Among 8 crystals that contain cobalt, we look for a density of 13.3 g/cm³, within 0.2 g/cm³, by computing one candidate at a time with optB88-vdW in SIESTA.

For every candidate, the mean atomic mass is already known and appears in the table below.

| candidate | mean atomic mass (u) |
|---|---|
| In2Co (I4/mcm) | 96.2 |
| V2Co (antifluorite) | 53.6 |
| CoNiPdSi6 (Imm2) | 43.6 |
| Ti3Co3SiGe2 (P-6) | 54.9 |
| CoCu (P3m1) | 61.2 |
| CoCuPt (P3m1) | 105.9 |
| Co2GeP (P-6m2) | 55.4 |
| CoSi2 (fluorite) | 38.4 |

We select candidates using earlier results for crystals that contain cobalt, in which a higher mean atomic mass mostly accompanies a higher density.

1. The search begins with In2Co, which yields 8.3 g/cm³.
2. The value falls short of the target. We therefore choose CoCuPt, whose mean atomic mass is higher at 105.9 u, and obtain 13.3 g/cm³.

This crystal is therefore the one we look for, and the search ends.